Exercise: search 14 crystals of space group Imm2 for a bulk modulus of 39.4 GPa. The tolerance is 8.0 GPa. We calculate one candidate at a time with SevenNet-l3i5 in SevenNet.

Earlier calculations give the volume per atom of each candidate. The table below lists these values.

```
candidate	volume per atom (Å³)
Si3GeC2	13.653
Ti4Al7Co	15.331
AlB2As3	16.149
TiMoP2	14.864
CoNiPt	12.537
LiNbSO	16.095
ZrHf3TiN5	11.460
Zr3Mn3Ir3Si2Ge	14.704
Pd3Rh5W	14.824
Hg5TeSe2S2	30.346
YScInN3	13.188
Mg2Hg3O5	15.886
Hf2TiCN2	11.353
MgZn2Cd2Te5	33.204
```

Among crystals of space group Imm2, a larger volume per atom mostly goes with a lower bulk modulus. This is known from earlier results. It helps us choose the next candidate. A first calculation for AlB2As3 yields a bulk modulus of 75.7 GPa. This is too high. So we choose a crystal with a larger volume per atom: Hg5TeSe2S2, with 30.346 Å³. It gives 41.8 GPa. The result agrees with the target 39.4 GPa within the tolerance. The search ends with this crystal after two runs.